Among 11 point defects in crystals that contain antimony, we look for one with a defect formation energy of 0.79 eV ± 0.07 eV. Candidates are calculated one by one with PET-OMAD-S+D3(BJ) in UPET 0.3.1.

The maximum shift of a host atom of each candidate is known from earlier calculations and listed below.

<table>
<tr><th>candidate</th><th>crystal structure</th><th>defect</th><th>max. shift of a host atom (Å)</th></tr>
<tr><td>BiSb3Te5Se</td><td>Cm</td><td>Sb-on-Te antisite (site 2 of 5), cell of 30 atoms</td><td>0.1</td></tr>
<tr><td>NaSbTeSe</td><td>Pmn2_1</td><td>Se interstitial, cell of 33 atoms</td><td>1.2</td></tr>
<tr><td>Sb2Te2Se</td><td>R-3m</td><td>Sb vacancy, +2% biaxial strain in the (0001) plane, cell of 34 atoms</td><td>0.1</td></tr>
<tr><td>Sb4Te3S3</td><td>R3m</td><td>H interstitial, cell of 31 atoms</td><td>0.4</td></tr>
<tr><td>GaSb</td><td>wurtzite</td><td>Ga vacancy, cell of 35 atoms</td><td>0.4</td></tr>
<tr><td>PtSbAs</td><td>P2_13</td><td>Sb-on-As antisite, cell of 48 atoms</td><td>0.1</td></tr>
<tr><td>Ga2SbAs</td><td>P-4m2</td><td>As vacancy, cell of 31 atoms</td><td>0.6</td></tr>
<tr><td>Sb4Te4SeS</td><td>Pm</td><td>Cu interstitial, cell of 31 atoms</td><td>0.4</td></tr>
<tr><td>Sb4Te3Se3</td><td>Cm</td><td>Te-on-Sb antisite (site 2 of 4), cell of 30 atoms</td><td>0.1</td></tr>
<tr><td>BiSb3Te4S2</td><td>R3m</td><td>S-on-Te antisite (site 3 of 4), cell of 30 atoms</td><td>0.2</td></tr>
<tr><td>GaIn3Sb4</td><td>Amm2</td><td>Ga vacancy, cell of 31 atoms</td><td>0.5</td></tr>
</table>

Guide: among point defects in crystals that contain antimony, earlier results link a larger maximum shift of a host atom with a higher defect formation energy in most cases.

The search starts with the Ga vacancy in GaIn3Sb4, which gives 1.88 eV. Too high, so next a crystal with a smaller maximum shift of a host atom: the Sb-on-Te antisite in BiSb3Te5Se, at 0.1 Å. It gives 0.42 eV. By a straight line through the last two points, the target lies near a maximum shift of a host atom of 0.2 Å. The S-on-Te antisite in BiSb3Te4S2, with 0.2 Å, comes closest and gives -0.27 eV. The S-on-Te antisite in BiSb3Te4S2 does not follow the guide, as its result moved away from the target. So more than maximum shift of a host atom matters, and the search continues. To raise the result, the next crystal has a larger maximum shift of a host atom: the H interstitial in Sb4Te3S3, 0.4 Å, giving 0.83 eV. That is the crystal we were looking for, found after four runs.